Search for a given density of states near the Fermi level among crystals of space group P-4m2

The question addressed here is which of 12 crystals of space group P-4m2 has a density of states near the Fermi level of 0.587 states/eV per atom, within 0.020 states/eV per atom. The density of states near the Fermi level is calculated for one candidate at a time with PBE+D3(BJ) in CP2K 2026.2.

The table below lists the volume per atom of every candidate, taken from earlier calculations.

```
candidate  volume per atom (Å³)
GeSn2C                    22.27
In2AsN                    21.65
GePb4C3                   22.18
Ba3Ca2Bi3                 39.73
Ba3Sr2Bi3                 41.35
GePb2C                    25.07
Si4GeC3                   12.23
Al2PN                     14.68
GaSbP2                    24.43
GeSn4C3                   19.05
AlPN2                     10.85
Si2GeC                    14.92
```

Among crystals of space group P-4m2, previous calculations indicate that a larger volume per atom generally accompanies a higher density of states near the Fermi level. The search is directed accordingly.

1. Starting with In2AsN, the calculated density of states near the Fermi level amounts to 0.141 states/eV per atom.
2. Since the value falls short of the target, the search turns to a crystal with a larger volume per atom, namely Ba3Sr2Bi3 (41.35 Å³). The result is 0.589 states/eV per atom.

The value lies within the tolerance of the target, and the crystal sought has been identified after two runs.